The question here is at which strain along [11-20] under uniaxial stress the volume per atom of ScGaBi2O6 (R3) reaches 13.26 Å³, within 0.01 Å³. We answer it with CHGNet 0.3.0 calculations in the chgnet package. The available settings are limited to -0.8, 0, +0.8 and +1.6 %.

Our first try is at 0 %, which gives 13.20 Å³. Our current value is too low, and stretching a crystal usually gives it more volume. The search therefore moves to +1.6 %, which gives 13.27 Å³. This is close enough to the target, and no further runs are needed. An interpolation between the runs puts exactly 13.26 Å³ at about +1.371 %.